Among 11 crystals of three elements, we looked for one with a Debye temperature of 365.2 K, within 10.0 K. The Debye temperature was calculated with WC in Quantum ESPRESSO, candidate by candidate.

Each candidate had a mean nearest-neighbour distance from previous calculations. These values are listed below.

```
candidate	structure	mean nearest-neighbour distance (Å)
ZrFe2Sn	Heusler	2.670
RbAlO2	Fd-3m	2.143
SrTiO3	cubic perovskite	2.110
SrZrO3	cubic perovskite	2.239
TiGeO3	cubic perovskite	2.081
Y2PN	P4/mmm	2.634
KCdF3	cubic perovskite	2.382
Sc3PbC	Pm-3m	2.442
SrSnO3	cubic perovskite	2.201
Sc3SnC	Pm-3m	2.429
Hg3PbTe4	P-43m	2.881
```

Earlier results for crystals of three elements showed a pattern. Those with a larger mean nearest-neighbour distance mostly had a lower Debye temperature. This guided the choice.

We started with SrTiO3. It gave 691.4 K. Above the target. A crystal with a larger mean nearest-neighbour distance was needed. We took Y2PN (2.634 Å), which gave 503.6 K. This was too high. We picked Hg3PbTe4, with a larger mean nearest-neighbour distance of 2.881 Å. The result was 71.9 K. We drew a straight line through the last two results. It reached the target at a mean nearest-neighbour distance of about 2.713 Å. The closest remaining candidate was ZrFe2Sn (2.670 Å). It gave 461.5 K. The search ended without a match. The results so far and the search rule put the wanted mean nearest-neighbour distance between 2.670 Å and 2.881 Å. No untried candidate lay in that range. The closest result was that of ZrFe2Sn, at 461.5 K.